## The in-plane stress of CdTe (zinc blende) as a function of the biaxial strain in the (001) plane

To find the biaxial strain in the (001) plane that brings the in-plane stress of CdTe (zinc blende) to 0.29 GPa within 0.06 GPa, a series of PET-OMAD-S calculations was run in UPET 0.3.1. Calculations are, however, available only at -1.5, -0.75, +0.75 and +1.5 %, so the answer must be drawn from these settings alone.

At −0.75 %, the calculation yields −0.30 GPa.

Because more stretching needs more tensile stress, a value that is too low indicates which side of the range to explore. The next run, at +0.75 %, yields 0.28 GPa.

The target of 0.29 GPa is thereby met to within the tolerance, and the search stops here.